What pressure brings the entropy at 298 K of Re (hcp) to 37.35 J/(K·mol of atoms)? We accept anything within 0.08 J/(K·mol of atoms) and find it with PET-OMAD-S calculations in UPET. The settings we can run are 0, 2, 4 and 8 GPa, and those are the only ones available to us.

The first run is at 0 GPa, and it gives 37.79 J/(K·mol of atoms). Starting at the edge of the available settings gave a value above what we want. Nothing lies past that edge, so the search can only continue inward, with 2 GPa. That run gives 37.41 J/(K·mol of atoms). This result is close enough to the target of 37.35 J/(K·mol of atoms), which ends the search.